We used UPET with PET-OMat-S to work out which strain along [001] under uniaxial stress gave Ru3Mo (Imm2) a volume per atom of 14.19 Å³, allowing 0.01 Å³ either way. Only the settings -0.75, 0, +0.75 and +1.5 % are admissible for the calculations.

We opened with a run at +0.75 %. It returned 14.28 Å³. Since stretching a crystal usually gives it more volume, and our value was too high, we went to -0.75 % next. It came out at 14.19 Å³. That was within the tolerance, so we stopped there.